**Effect of thickness of a film with (010) faces on the density of states near the Fermi level of HfTa3 (Cmmm)**

The question is at which thickness of a film with (010) faces the density of states near the Fermi level of HfTa3 (Cmmm) reaches 1.55 states/eV per atom, within 0.01 states/eV per atom. We answer it with LDA calculations in GPAW 26.7.0. Keep in mind that the geometries come from an earlier relaxation with PBEsol. Only the settings 4.7, 7.1, 9.5 and 11.8 Å can be used here, so any value in between has to be judged from these runs.

At 7.1 Å, the result is 1.57 states/eV per atom. Too high. One run is not enough to know which way to go, so the next run is at 4.7 Å. It gives 1.76 states/eV per atom. Wrong direction. The next run is on the other side, at 9.5 Å, and yields 1.55 states/eV per atom. Done after three runs: the setting 9.5 Å gives 1.55 states/eV per atom, within tolerance.